Cu (diamond): volume per atom required for a given pressure

This report covers a search for the volume per atom that gives Cu (diamond) a pressure of −1.9 GPa within 0.5 GPa, based on RPBE calculations in the unnamed plane-wave code. No settings other than 17.757, 18.565, 19.372, 20.179, 20.986 and 21.794 Å³ can be run.

The first run, at 17.757 Å³, gives 8.0 GPa. The result so far is too high, and a smaller volume means a higher pressure. On that basis the search continues with 20.179 Å³, which returns 0.0 GPa. A straight line through the last two runs reaches the target at about 20.75 Å³. The nearest available setting, 20.986 Å³, gives −1.6 GPa. That meets the target of −1.9 GPa within the set tolerance, so no further runs are needed.